The question was at which strain along [100] under uniaxial stress the uniaxial stress of Nb2O5 (Cmmm) would be -2.90 GPa, with a tolerance of 0.50 GPa. It was answered by runs with PBE in VASP. Only the settings -2.4, -1.2, +1.2 and +2.4 % were open to calculation.

The search began at +2.4 %, where the calculation gave 5.17 GPa. +1.2 % was tried next and gave 2.60 GPa. It had been chosen because the value was too high and because more stretching needs more tensile stress.

A straight line through the last two runs reached the target at about -1.4 %. The nearest available setting, -1.2 %, gave -2.62 GPa. This was within the tolerance, and the search ended.